The thickness of a film with (11-20) faces at which the work function of ZrMoN2 (P-6m2) reaches 3.767 eV, within 0.001 eV, was determined from PBEsol calculations performed with the unnamed plane-wave code. The search is limited to the values 4.5, 6, 7.4 and 8.9 Å, at which calculations can be performed.

A first run at 6 Å gave 3.687 eV. The first result is below the target, so a second point at 4.5 Å was calculated to find the direction of change. A value of 3.554 eV was obtained. The last step went in the wrong direction, so 7.4 Å, on the other side, was tried next. It gave 3.767 eV. With this value, the target is reproduced within the tolerance, and the search was terminated.

The following table collects every run described in this section, in the sequence in which it was carried out.

| thickness (Å) | work function (eV) |
|---|---|
| 6 | 3.687 |
| 4.5 | 3.554 |
| 7.4 | 3.767 |